At which share of As replaced by P does the band gap of Ga4InAs5 (I-4) reach 1.4 eV, within 0.1 eV? We answer this with calculations using PBE in GPAW 26.7.0. The crystal structures were relaxed beforehand with PBEsol. The runs are limited to 0, 20, 60, 80 and 100 %.

A first run at 60 % gives 1.1 eV. The result is below the target. We do not yet know the direction. A second run at 0 % gives 0.3 eV. Draw a straight line through the last two results. It meets the target near 82 %. The closest setting we can use is 80 %, which gives 1.4 eV. This result matches 1.4 eV within the tolerance. So the search is complete.